The question considered here is at which strain along [001] under uniaxial stress the transverse strain of Ti2Ni (Fd-3m) reaches -0.98 %, to within 0.10 %. It is answered by calculations with PET-MAD-S 1.6 in UPET. It should be understood that results can be obtained solely at -2.4, -1.2, +1.2 and +2.4 %.

The search begins at -2.4 %, where the value obtained is 0.98 %. The next run uses +1.2 % and gives -0.49 %. This setting was chosen because the value so far was too high, and a crystal that is stretched in one direction usually shrinks across it. According to a straight line through the last two points, the target lies at about +2.4 %. Of the available settings, +2.4 % is nearest. It yields -0.95 %. The deviation from the target is within the tolerance, and the search ends here.